## Substitution energy across palladium-doped crystals

There are 11 palladium-doped crystals to choose from. We want one whose substitution energy is 0.34 eV, to within 0.05 eV. The substitution energy is calculated for each candidate in turn, with VASP at the PBE level. The distance to the site's neighbours of every candidate is already known from earlier calculations. Here they are.

| candidate | crystal structure | defect | mean distance to neighbours (Å) |
|---|---|---|---|
| Ir | fcc | Pd-doped, cell of 27 atoms | 2.760 |
| AlNiCuRu | F-43m | Pd-doped, cell of 32 atoms | 2.634 |
| PtAs2 | Pa-3 | Pd-doped, cell of 24 atoms | 2.530 |
| Al8CoCuRu2 | P4/mmm | Pd-doped, cell of 48 atoms | 2.566 |
| AlAg | P2/m | Pd-doped, cell of 32 atoms | 2.879 |
| Li2HfWO6 | R3 | Pd-doped, cell of 40 atoms | 2.233 |
| ZnPtSn2 | P-3m1 | Pd-doped, cell of 36 atoms | 2.739 |
| AlNi | R-3m | Pd-doped, +1.6% biaxial strain in the (0001) plane, cell of 32 atoms | 2.695 |
| Pt | fcc | Pd-doped, cell of 27 atoms | 2.799 |
| Fe6NiPt | Fm-3m | Pd-doped, cell of 32 atoms | 2.664 |
| Cu | fcc | Pd-doped, cell of 27 atoms | 2.608 |

We pick candidates using earlier results for palladium-doped crystals. In that group, a larger distance to the site's neighbours mostly means a lower substitution energy.

Candidate 1 is Pd-doped AlNi. It gives -0.54 eV. Below target. The next choice is Pd-doped Cu, with a smaller distance to the site's neighbours of 2.608 Å. Its result is -0.48 eV. Since the value is too low, we look for a smaller distance to the site's neighbours. Pd-doped PtAs2 has 2.530 Å. It gives 0.60 eV. From a linear estimate, the target sits at a distance to the site's neighbours of about 2.549 Å. Pd-doped Al8CoCuRu2 (2.566 Å) is the closest candidate left. We get 0.37 eV. This crystal matches the target within the tolerance. The search is done.